### Tuning the mean nearest-neighbour distance of NbCo2 (P6_3/mmc) by pressure

We determine the pressure at which the mean nearest-neighbour distance of NbCo2 (P6_3/mmc) reaches 2.4571 Å, within 0.0030 Å, using r2SCAN calculations in VASP 6.6.1. Calculations are available only at 0, 5, 10 and 20 GPa.

We begin at 0 GPa, which gives 2.4858 Å. It is known that pressure usually brings the atoms closer together. As the result was too high, the search moved to 10 GPa and obtained 2.4558 Å. With this, the search for 2.4571 Å is complete after two runs.